Which of 11 single layers has an effective hole mass of 0.361 mₑ within 0.050 mₑ? To answer this, candidates were calculated one after another using PBE+D3(BJ) as implemented in Quantum ESPRESSO. The band gap of each candidate, as known from earlier calculations, is listed in the table below.

| candidate | band gap (eV) |
|---|---|
| PbI2 | 2.6 |
| Bi2S2O | 1.0 |
| GeSn3S8 | 1.2 |
| Bi2TeSe2 | 1.2 |
| InBrO | 2.4 |
| HgPbTe2 | 0.5 |
| In8Se5S3 | 1.7 |
| MgH2O2 | 3.3 |
| Sn5Se7S3 | 0.8 |
| MgI2 | 3.6 |
| AuI | 1.7 |

The choice of the next candidate draws on earlier results for single layers, in which a larger band gap was mostly accompanied by a larger effective hole mass.

1. The first candidate is In8Se5S3, for which the effective hole mass comes out at 5.062 mₑ.
2. This is too high, so a crystal with a smaller band gap was chosen next: HgPbTe2, with a band gap of 0.5 eV. It gives 0.103 mₑ.
3. A linear estimate from the two most recent results places the target near a band gap of 0.6 eV. The nearest remaining candidate is Sn5Se7S3, with 0.8 eV, which yields 0.334 mₑ.

This crystal meets the requirement, and no further candidates were examined.